## Determination of the share of Si replaced by Sn giving a set band gap for Si5GeN8 (Pm)

The share of Si replaced by Sn is sought at which the band gap of Si5GeN8 (Pm) comes to 3.3 eV, within 0.3 eV. The band gap is calculated with PBEsol in VASP. Runs can be made only at 0, 20, 60, 80 and 100 %.

First result, at 20 %, is 2.7 eV. The result falls short of the target. To find the direction, a second run is made at 0 %, giving 4.0 eV. The available settings do not reach 3.3 eV within the tolerance. The bracketing neighbours are 0 % and 20 %, and the closer of the two is 20 %, with 2.7 eV. Joining the two results by a straight line, the target corresponds to about 11 %.